Let's find which biaxial strain in the (100) plane brings the volume per atom of InAlN2 (Cm) to 12.998 Å³, within 0.030 Å³. The calculations use PBEsol in GPAW. The set of possible runs is limited to -1.2, 0, +1.2 and +2.4 %.

We start at 0 % and get 12.805 Å³.

The current value is too low. It is known that stretching a crystal usually gives it more volume. Following that, the next setting is +1.2 %, with a result of 13.004 Å³.

So the result falls within the tolerance, and the search is finished after two runs.